Calculations with MACE-MPA-0+D3(BJ) in MACE are used to search 10 crystals of space group P31m. The target is a formation energy of −0.4824 eV/atom, with a tolerance of 0.0200 eV/atom. One candidate is calculated at a time.

For every candidate, the mean atomic mass is already known. The table lists it.

\begin{tabular}{lr}
\hline
candidate & mean atomic mass (u) \\
\hline
Al5InN6 & 27.81 \\
Al5InSb6 & 81.69 \\
Ga3In9Te2Se9S & 93.36 \\
Al3In3Sb2AsP3 & 69.73 \\
Al2InSi3C3N3 & 27.59 \\
Ga9In3Te2SeS9 & 66.44 \\
AlGa5N6 & 38.30 \\
Ga3In9TeSe9S2 & 89.38 \\
AlGa2In9Se12 & 89.48 \\
Al3Ga3SbAs3P2 & 58.22 \\
\hline
\end{tabular}

Earlier results for crystals of space group P31m show a pattern. Those with a higher mean atomic mass mostly have a higher formation energy. This guides the choice of candidates.

A first calculation, for Ga3In9TeSe9S2, gives a formation energy of −0.5052 eV/atom.

The result lies below the target. We therefore turn to a crystal with a higher mean atomic mass: AlGa2In9Se12, at 89.48 u. Its value is −0.5227 eV/atom.

This result for AlGa2In9Se12 runs against the rule of thumb. Other factors besides the mean atomic mass play a part. The search proceeds. Being below the target, this pointed towards a higher mean atomic mass, so I took Ga3In9Te2Se9S next, with a mean atomic mass of 93.36 u, and got −0.4758 eV/atom.

This crystal meets the requirement, and the search ends.